Density of GaB2As3 (Imm2) as a function of biaxial strain in the (001) plane

The aim is the biaxial strain in the (001) plane at which GaB2As3 (Imm2) has a density of 4.988 g/cm³, within 0.007 g/cm³. Runs with revPBE in SIESTA are used to find it. Runs are available only at -0.5, 0, +0.5 and +1 %.

The search starts at 0 %, which gives 5.044 g/cm³.

It is known that stretching a crystal usually lowers its density. The value so far being too high, +0.5 % was chosen next and gave 5.009 g/cm³.

A linear estimate points to roughly +0.80 %, so the next run is at the nearest setting, +1 %. It gives 4.975 g/cm³.

No available setting meets the target of 4.988 g/cm³. The results for the neighbouring settings +0.5 % and +1 % bracket it, but both lie outside the tolerance. +1 % comes closest, at 4.975 g/cm³. A straight line between the two results crosses the target near +0.81 %.